For Ga2AgAsSe2 (I-4m2), we look for the share of Se replaced by S at which the Debye temperature comes to 264.89 K, allowing 2.00 K either way. We use PET-OMat-S in UPET 0.3.1 for each calculation. For this question, the runs are limited to 0, 25, 50, 75 and 100 %. Other settings cannot be computed here.

The calculation at 0 % comes first and gives 236.30 K. Here is what we know so far: the first run used the end of the range, and its value is too low. The remaining settings all lie on one side of it. Trying 50 % next, we get 253.89 K. A linear estimate based on the last two runs points to about 81 %. At 75 %, the nearest available setting, the result is 264.47 K. This result is within the tolerance, and we are done after three runs.

For an overview, the following table collects all the runs in the order they were carried out.

```json
[
  {"share replaced (%)": 0, "elastic Debye temperature (K)": 236.30},
  {"share replaced (%)": 50, "elastic Debye temperature (K)": 253.89},
  {"share replaced (%)": 75, "elastic Debye temperature (K)": 264.47}
]
```